The aim is to find the biaxial strain in the (010) plane at which the mean nearest-neighbour distance of Ga2InAs3 (Imm2) comes to 2.4800 Å, within 0.0006 Å. Calculations with PBEsol in the unnamed code are used for this. Runs can be carried out at the following settings only: -0.5, 0, +0.5 and +1 %.

The initial run at 0 % gives a value of 2.4762 Å. The value obtained is too low. Physically, stretching a crystal usually moves its atoms apart. The search accordingly proceeds to +0.5 %, with a result of 2.4800 Å. Since this is within the tolerance, the search is closed, having taken two runs in total.